For Si4GeSn3 (P-43m), we are looking for the share of Si replaced by Ga that gives a lattice parameter a of 5.9276 Å within 0.0010 Å. Each run is an r2SCAN calculation in VASP 6.6.1. For now, the set of settings we can run is limited to 0, 6.25, 12.5 and 25 %.

The first run, at 6.25 %, gives 5.9048 Å. That is too low, and one run doesn't tell us which way to go, so we tried 25 % next. It gives 5.9280 Å. We are now within the tolerance of the target, so no further runs are needed. In total the search took two runs.